Here is how I found the biaxial strain in the (11-20) plane at which Ti3Co7Mo3 (R3m) has a density of states near the Fermi level of 1.423 states/eV per atom, to within 0.004 states/eV per atom. All runs were done with LDA in SIESTA 5.4.2. Before these calculations, the structures were relaxed with r2SCAN. Runs are possible only at -1.5, -0.75, 0, +0.75 and +1.5 %, so that is the set of settings to choose from.

I started at +0.75 % and got 1.399 states/eV per atom. This was below the target, but with only one run I could not tell which direction to take, so I tried +1.5 % next and got 1.421 states/eV per atom. Since this lies within the tolerance, the search was complete after two runs.